## Finding the biaxial strain in the (0001) plane that gives ZnO (wurtzite) the wanted density

The question here is at which biaxial strain in the (0001) plane the density of ZnO (wurtzite) reaches 5.68 g/cm³, within 0.01 g/cm³. I answer it with calculations using PBE in SIESTA. Runs are possible only at the following settings: -2.4, -1.6, -0.8 and 0 %.

First run: at 0 %, the value is 5.54 g/cm³. The value so far is too low. Since stretching a crystal usually lowers its density, the next run moves to -1.6 %, which gives 5.63 g/cm³. Linearly, the last two runs point to about -2.49 %. The run at -2.4 %, as close as the settings allow, gives 5.68 g/cm³. The target is reached at -2.4 %, where the value is 5.68 g/cm³. In total, three runs were made.